### Locating the target substitution energy in a screen of point defects in crystals that contain indium

Which of 13 point defects in crystals that contain indium has a substitution energy of 2.12 eV, within 0.20 eV? We calculate the substitution energy for one candidate at a time, with PBEsol in VASP 6.6.1.

Earlier calculations have already provided the change in volume per atom of every candidate:

```json
[
  {"candidate": "Sc3In2N5", "crystal structure": "C2/m", "defect": "Ca-doped, cell of 30 atoms", "change in volume (%)": 1.55},
  {"candidate": "ScIn3N4", "crystal structure": "P3m1", "defect": "C-doped, cell of 32 atoms", "change in volume (%)": 0.78},
  {"candidate": "Sc3InN4", "crystal structure": "Cmmm", "defect": "Mg-doped, cell of 32 atoms", "change in volume (%)": -1.05},
  {"candidate": "Al2InAsP2", "crystal structure": "P3m1", "defect": "Si-doped, cell of 24 atoms", "change in volume (%)": 0.71},
  {"candidate": "AlIn3PN3", "crystal structure": "P3m1", "defect": "Ga-doped, cell of 32 atoms", "change in volume (%)": -1.97},
  {"candidate": "In2CdSe4", "crystal structure": "P-42m", "defect": "Au-doped, cell of 28 atoms", "change in volume (%)": -1.35},
  {"candidate": "Ga2InN3", "crystal structure": "P3m1", "defect": "Mg-doped, cell of 24 atoms", "change in volume (%)": -1.95},
  {"candidate": "Al3InSb3As", "crystal structure": "R3m", "defect": "Zn-doped, cell of 32 atoms", "change in volume (%)": -1.84},
  {"candidate": "In2B2AsP3", "crystal structure": "Pm", "defect": "Zn-doped, cell of 32 atoms", "change in volume (%)": -2.61},
  {"candidate": "Sc2AlInN4", "crystal structure": "Pmm2", "defect": "Sn-doped, cell of 32 atoms", "change in volume (%)": 1.92},
  {"candidate": "InAgS2", "crystal structure": "I-42d", "defect": "Hg-doped, cell of 32 atoms", "change in volume (%)": 1.67},
  {"candidate": "Sc2GaInO6", "crystal structure": "R3", "defect": "Pb-doped, cell of 40 atoms", "change in volume (%)": 3.18},
  {"candidate": "Y2ScInN4", "crystal structure": "I-4m2", "defect": "Mg-doped, cell of 32 atoms", "change in volume (%)": -0.71}
]
```

The choice is guided by earlier results for point defects in crystals that contain indium: there, a larger change in volume per atom mostly means a higher substitution energy. Run 1, Mg-doped Sc3InN4: -1.23 eV. Since the value is too low, we pick Sn-doped Sc2AlInN4, whose change in volume per atom is larger at 1.92 %. The result is 3.44 eV. A straight line through the last two results puts the target at a change in volume per atom of about 1.08 %. Of the remaining candidates, C-doped ScIn3N4 comes nearest (0.78 %) and gives 4.49 eV. C-doped ScIn3N4 breaks the rule of thumb, moving the result away from the target. So change in volume per atom is not all that counts, and the search goes on. Since the value is too high, we pick Mg-doped Y2ScInN4, whose change in volume per atom is smaller at -0.71 %. The result is -0.81 eV. The last two results, joined by a straight line, point to a change in volume per atom near 0.11 %. Among those left, Si-doped Al2InAsP2 at 0.71 % is closest, and it gives 2.03 eV. This crystal fits the target within tolerance, so the search stops here.